This entry seeks the strain along [110] under uniaxial stress at which Al3InAs4 (P-43m) has a volume per atom of 24.06 Å³. A deviation of 0.01 Å³ is accepted. The runs use r2SCAN in VASP 6.6.1. Only the settings -1, -0.5, 0, +0.5 and +1 % are available for runs.

Run one is at 0 %. It gives 24.12 Å³. The value so far is too high. It is known that stretching a crystal usually gives it more volume. The next setting is chosen on the side this points to. That setting is -1 %. It gives 24.00 Å³. Drawing a straight line through the last two results gives about -0.50 %. The closest setting available is -0.5 %. It yields 24.06 Å³. This lies within the tolerance, and the search ends.